A value of the biaxial strain in the (0001) plane is sought for which Si4Ge (R-3m) has a mean nearest-neighbour distance of 2.3468 Å, within 0.0007 Å. The mean nearest-neighbour distance is calculated with Tersoff using LAMMPS. Runs are limited to the following settings: -1.5, -1, -0.5 and 0 %.

A first calculation is made at 0 %, with the result 2.3603 Å. A value that is too high has been obtained up to this point. Given that stretching a crystal usually moves its atoms apart, the next run is made at −1 %. The result is 2.3520 Å. From a straight line through the two latest points, the target is expected at about −1.63 %. A run at −1.5 %, the nearest possible setting, gives 2.3464 Å. With this result inside the tolerance, the search is complete after three runs.